### Identifying a crystal with a set surface energy among films with (010) faces that contain tungsten

The aim is a surface energy of 2.651 J/m² (within 0.040 J/m²) among 15 films with (010) faces that contain tungsten. PBE calculations in Quantum ESPRESSO treat one candidate at a time. As a starting point, the table below gives the mean nearest-neighbour distance of each candidate from earlier calculations.

\begin{tabular}{lrrr}
\hline
candidate & crystal structure & film & mean nearest-neighbour distance (Å) \\
\hline
ZrTiW2C4(010) & C2/m & 4.7 Å & 2.11 \\
CoWP(010) & Pnma & 3.8 Å & 2.30 \\
WMo3N2(010) & Imm2 & 4.2 Å & 2.10 \\
W2MoSi5Ge(010) & Cm & 9.2 Å & 2.54 \\
Ta2WMo3(010) & Amm2 & 6.9 Å & 2.73 \\
AgW2(010) & Fmmm & 6.6 Å & 2.68 \\
TaWO4(010) & Cmmm & 14.2 Å & 1.98 \\
TaWMo(010) & Fmm2 & 9.2 Å & 2.73 \\
AgW4(010) & Fmmm & 8.9 Å & 2.68 \\
NbW2Mo(010) & Imm2 & 9.1 Å & 2.71 \\
NbW2(010) & Fmmm & 6.8 Å & 2.74 \\
TaW(010) & Cmmm & 13.9 Å & 2.76 \\
TiTaW2(010) & Cmm2 & 6.9 Å & 2.72 \\
W2Si3Ge(010) & Amm2 & 4.6 Å & 2.57 \\
W4Mo(010) & Fmmm & 6.8 Å & 2.69 \\
\hline
\end{tabular}

For films with (010) faces that contain tungsten, earlier results show that a larger mean nearest-neighbour distance mostly goes with a higher surface energy. This trend guides the choice of the next candidate.

1. We begin with TaW(010), obtaining 2.733 J/m².
2. A smaller mean nearest-neighbour distance is needed, and TiTaW2(010) (2.72 Å) is calculated next, returning 2.671 J/m².

TiTaW2(010) meets the target with 2.671 J/m², after two runs.